The question here is at which thickness of a film with (0001) faces the mean nearest-neighbour distance of Ti2O3 (R-3c) comes within 0.01 Å of 1.89 Å. I answered it with LDA calculations in Quantum ESPRESSO. My runs can be set up at 4.6, 6.9, 9.2 and 11.5 Å and nowhere else.

I started at 11.5 Å, which gives 1.93 Å.
My first run used a setting at one end of the range, and its value came out too high. That leaves only the settings on one side, so I ran 9.2 Å next. It gives 1.91 Å.
That was the right direction, but not far enough. The next run, at 6.9 Å, gives 1.89 Å.
That result lies close enough to the target of 1.89 Å, and the search stops after three runs.